Screening crystals of space group Cmcm for mean nearest-neighbour distance

Which of 12 crystals of space group Cmcm has a mean nearest-neighbour distance of 2.53 Å, to within 0.04 Å? The mean nearest-neighbour distance is obtained candidate by candidate from PET-OMat-S calculations in UPET. The following table gives the known mean atomic mass of every candidate.

| candidate | mean atomic mass (u) |
|---|---|
| TiAl | 37.4 |
| Zr3VN | 67.7 |
| Ca2AuN | 72.8 |
| Na2CrO4 | 23.1 |
| Cs2AgBi | 145.7 |
| HfAl | 102.7 |
| KZrCuS3 | 48.3 |
| TaVO5 | 44.6 |
| Na2SO4 | 20.3 |
| YAlSi | 48.0 |
| ZrSi | 59.7 |
| ZrAl | 59.1 |

In earlier work on crystals of space group Cmcm, crystals with a higher mean atomic mass were mostly found to have a larger mean nearest-neighbour distance. The search uses this tendency to select candidates. The search begins with ZrAl, whose mean nearest-neighbour distance comes out as 2.77 Å. This is too high, so a crystal with a lower mean atomic mass is taken next: TaVO5, whose mean atomic mass is 44.6 u. It gives 1.84 Å. As the result falls short of the target, the next candidate has a higher mean atomic mass. This is KZrCuS3, at 48.3 u, which gives 2.50 Å. This crystal thus meets the target of 2.53 Å within the tolerance and ends the search after three runs.